We look for the biaxial strain in the (0001) plane at which MgAl2C2 (P-3m1) has a band gap of 1.57 eV. A deviation of up to 0.01 eV is accepted. The calculations use PBEsol in CP2K 2026.2. Runs can be carried out at -1.2, 0, +1.2 and +2.4 % and at no other settings.

The search starts at 0 %. The result is 1.67 eV. The first value lies above the target. One run cannot tell which way to move. A second run at +1.2 % gives 1.63 eV. A linear estimate from the last two runs puts the target near +3.0 %. The closest setting that can be used is +2.4 %. The run there gives 1.57 eV. This value is close enough to 1.57 eV. The search ends after three runs.